We want to find, among 11 crystals that contain potassium, one with a volume per atom of 55.042 Å³, give or take 2.000 Å³. I calculate the volume per atom with r2SCAN in VASP 6.6.1 for one candidate after the other.

The table below gives the known mean atomic mass of each candidate.

| candidate | structure | mean atomic mass (u) |
|---|---|---|
| K3Sr | Cu3Au type | 51.2 |
| KLiNb2O6 | R3 | 32.8 |
| KYMgH6 | P3m1 | 17.6 |
| RbK2BiI6 | Fm-3m | 113.4 |
| K2PbBi3 | R-3m | 152.1 |
| KLiTa2O6 | Cmmm | 50.4 |
| KFeF3 | P4/mmm | 30.4 |
| Cs3K | Fm-3m | 109.5 |
| K2NaSb | P6_3mc | 55.7 |
| KCaI3 | P4/mbm | 92.0 |
| CsKY2Cd2N4 | I-42m | 63.1 |

The choice was guided by earlier results for crystals that contain potassium, where those with a higher mean atomic mass mostly had a larger volume per atom. The first calculation, for KFeF3, gave 13.680 Å³. That is too low, so the next candidate has a higher mean atomic mass: KCaI3, with 92.0 u. It gave 43.932 Å³. Drawing a straight line through the last two results, the target should lie near a mean atomic mass of 114.6 u. The closest remaining candidate is RbK2BiI6 (113.4 u), which gave 54.477 Å³. Since that is close enough to 55.042 Å³, this crystal is the one the search was meant to find, and the search ends after three runs.